One by one, 12 crystals that contain germanium can be calculated with PBE in GPAW 26.7.0. The question is which of them has a minimum direct gap of 0.243 eV, within 0.060 eV. The structures themselves come from an earlier relaxation with rev-vdW-DF2. The mean atomic mass of every candidate is already known and listed below.

\begin{tabular}{lrr}
\hline
candidate & structure & mean atomic mass (u) \\
\hline
Ge3SnSe2S2 & Pm & 69.83 \\
GePbS3 & P2\_1/c & 75.20 \\
GeBiSb3Te7 & P3m1 & 128.34 \\
ScGe2SbSe5 & P3m1 & 78.54 \\
SrGeS2 & Pmc2\_1 & 56.09 \\
GeO & Pmn2\_1 & 44.31 \\
GeSnSeS & Pm & 75.59 \\
GeSnS2 & Pma2 & 63.86 \\
GeSnO2 & Cmc2\_1 & 55.83 \\
ZrGeTe4 & Cmc2\_1 & 112.38 \\
Y2Ge2Te5 & P-3m1 & 106.79 \\
GeSnSe2 & Pma2 & 87.32 \\
\hline
\end{tabular}

Earlier results for crystals that contain germanium show that those with a higher mean atomic mass mostly have a smaller minimum direct gap. This guides the choice of the next candidate. The search starts with SrGeS2, whose minimum direct gap turns out to be 0.983 eV. The result lies above the target. We move to a crystal with a higher mean atomic mass, GeSnSe2 (87.32 u), and get 0.506 eV. If the last two results are joined by a straight line, the target falls at a mean atomic mass of roughly 104.54 u. Of the remaining crystals, Y2Ge2Te5 (106.79 u) is nearest, and it yields 0.941 eV. The result for Y2Ge2Te5 moved away from the target, against the rule of thumb, so mean atomic mass is not all that counts. The search continues. Since the result is too high, the search turns to GeBiSb3Te7, whose mean atomic mass is higher at 128.34 u. Its result is 0.189 eV. This is the crystal the search was looking for, found after four runs.